This section determines, by PBEsol calculations in VASP 6.6.1, the strain along [100] under uniaxial stress for which the transverse strain of CoNi2Si6 (Immm) is -0.8 %, within 0.1 %. Results may be obtained at -3, -1.5, +1.5 and +3 %, but not at intermediate or other settings.

The initial run is made at -1.5 % and gives 0.4 %. At this stage the result was too high. It is known that a crystal that is stretched in one direction usually shrinks across it. Accordingly, the search moved to +3 %, where the calculated value was -0.8 %. This result lies within the tolerance, and the search ended.